Finding a target effective hole mass among crystals that contain antimony

The question here is which of 12 crystals that contain antimony reaches an effective hole mass of 0.081 mₑ, within 0.008 mₑ. Candidates are calculated one after the other with SCAN, using VASP 6.6.1. The crystal structures had been relaxed with PBEsol before these calculations were made.

Listed below is the minimum direct gap for each candidate, known from calculations carried out earlier.

| candidate | minimum direct gap (eV) |
|---|---|
| Al6Sb5As (Cm) | 1.24 |
| TaSbN2O (Fmmm) | 0.41 |
| Al4InSb5 (Cm) | 1.38 |
| AlGaSbP (Pmm2) | 0.60 |
| Al2GaIn2Sb5 (Cm) | 0.50 |
| B5SbAs2P2 (I-4m2) | 0.54 |
| Na2NbSbO6 (P4/mmm) | 2.34 |
| Al3GaSb2As2 (Cmm2) | 0.72 |
| InAlSb2 (Pmn2_1) | 0.63 |
| Al2Ga2InSb5 (Imm2) | 0.42 |
| AlIn2Sb2P (I-4m2) | 0.47 |
| Al2SbAs (P3m1) | 0.75 |

Within crystals that contain antimony, previous results show a link between the two properties: a larger minimum direct gap mostly means a larger effective hole mass. The next candidate is chosen with this in mind. AlIn2Sb2P is calculated first, with a result of 0.100 mₑ. To bring the result down, the search picks a crystal with a smaller minimum direct gap: Al2Ga2InSb5 (0.42 eV). It gives 0.078 mₑ. This crystal fits the search, and no further candidates are needed.